The mean nearest-neighbour distance of SiSnS4 (P-4m2) is to be brought to 2.207 Å, within 0.002 Å, by a suitable choice of share of Sn replaced by Ti. The calculations use LDA in CP2K. Only the settings 0, 25, 50, 75 and 100 % are available for runs.

Starting at 100 %, the calculation gives 2.194 Å. A result below the target from the first run, made at an extreme setting, leaves only one side of the range to explore. The search therefore moves to 75 %, where the value is 2.202 Å. Drawing a straight line through the two latest points puts the target at roughly 59 %. At 50 %, the nearest available setting, the result is 2.210 Å. No setting reaches the target of 2.207 Å. The neighbouring settings 50 % and 75 % give results on either side of it, but neither lies within the tolerance. The closer of the two is 50 %, with 2.210 Å. A straight line between the two results crosses the target at about 59 %.